### Finding the biaxial strain in the (001) plane that gives GaAlSb2 (P-4m2) the wanted volume per atom

Goal: find the biaxial strain in the (001) plane at which the volume per atom of GaAlSb2 (P-4m2) is 30.53 Å³, give or take 0.06 Å³. The calculations are done with RPBE in SIESTA. Only a fixed set of settings is available for runs, namely -3, -2, -1 and 0 %.

We start at 0 % and get 31.31 Å³. Running -2 % next gives 30.57 Å³. The choice of side comes from the fact that stretching a crystal usually gives it more volume, and the value before it was too high. This is close enough to the target of 30.53 Å³, which ends the search after two runs.